# Steering the band gap of GaSe (P-6m2) with the biaxial strain in the (0001) plane

This search looks for the biaxial strain in the (0001) plane that gives GaSe (P-6m2) a band gap of 0.844 eV, within 0.040 eV. Each run is a calculation with r2SCAN+D3(BJ) in GPAW. Runs were possible at a fixed set of values, namely 0, +1.2, +2.4 and +3.6 %.

At 0 %, the first calculation yields 1.450 eV. Starting at one end of the range gave a value above the target. The search can now only go in one direction. It continues with +1.2 %. The result there is 1.143 eV.

The last two runs define a straight line. It hits the target at roughly +2.4 %. At +2.4 %, the nearest setting, the value is 0.854 eV. That counts as a match for 0.844 eV. The search stops after three runs.